Searching crystals of space group P3m1 for a target volume per atom

The aim here is to find, among 13 crystals of space group P3m1, one with a volume per atom of 22.2 Å³ to within 0.9 Å³. Each candidate gets its own optB88-vdW calculation in CP2K 2026.2, one after the other.

Each candidate's mean atomic mass is known in advance, and the list is below.

```json
[
  {"candidate": "TaVMo", "mean atomic mass (u)": 109.3},
  {"candidate": "CdSiN2", "mean atomic mass (u)": 42.1},
  {"candidate": "InBN2", "mean atomic mass (u)": 38.4},
  {"candidate": "Ga5BAs2N4", "mean atomic mass (u)": 47.1},
  {"candidate": "Zn3CdSeS3", "mean atomic mass (u)": 60.5},
  {"candidate": "Mo3Se5S", "mean atomic mass (u)": 79.4},
  {"candidate": "Pb3I5Br", "mean atomic mass (u)": 148.4},
  {"candidate": "Zn3CdTe4", "mean atomic mass (u)": 102.4},
  {"candidate": "Cd6SeS5", "mean atomic mass (u)": 76.1},
  {"candidate": "Zr2NbCN2", "mean atomic mass (u)": 52.6},
  {"candidate": "Zr2SeS3", "mean atomic mass (u)": 59.6},
  {"candidate": "In6SbP5", "mean atomic mass (u)": 80.5},
  {"candidate": "Zn3PbTe4", "mean atomic mass (u)": 114.2}
]
```

Previous calculations on crystals of space group P3m1 show a pattern: where the mean atomic mass is higher, the volume per atom is mostly larger as well. This steers our choice.

1. First up is Zr2NbCN2, with a volume per atom of 12.1 Å³.
2. The value is too low, so we went for In6SbP5, which has a higher mean atomic mass of 80.5 u. It gives 28.3 Å³.
3. From the last two points, a straight line suggests a mean atomic mass of about 70.0 u. We picked Cd6SeS5, the closest remaining candidate at 76.1 u, and got 26.7 Å³.
4. Too high. Going to a lower mean atomic mass, we tried Zn3CdSeS3 (60.5 u) and got 22.6 Å³.

That matches the target of 22.2 Å³, so this crystal is our answer and the search is done.